The question is which of 9 crystals that contain germanium has a volume per atom of 21.624 Å³, within 0.400 Å³. I calculated the volume per atom for one candidate at a time, with rev-vdW-DF2 in VASP.

The mean atomic mass is already known for each candidate. Here it is:

| candidate | structure | mean atomic mass (u) |
|---|---|---|
| Ge2TeSe | P2_1/m | 88.0 |
| GeSnS2 | P4/nmm | 63.9 |
| Ge4SnSeS4 | R3m | 61.6 |
| GeBi2Se4 | R-3m | 115.2 |
| Ge3SnTe2Se2 | Pm | 93.7 |
| Ge2IN | Pmn2_1 | 71.5 |
| Si6Ge3Sn2C5 | P3m1 | 42.7 |
| YGeSb3Te7 | P3m1 | 118.3 |
| Si5Ge3Sn2C4 | R3m | 46.0 |

For crystals that contain germanium, earlier results link the two properties. Those with a higher mean atomic mass mostly have a larger volume per atom. I picked candidates on that basis. Si6Ge3Sn2C5 came first. Its volume per atom is 15.423 Å³. That is too low. So the next candidate has a higher mean atomic mass: Ge2IN, at 71.5 u. It gives 21.556 Å³. This is the one. The search among the crystals stops here.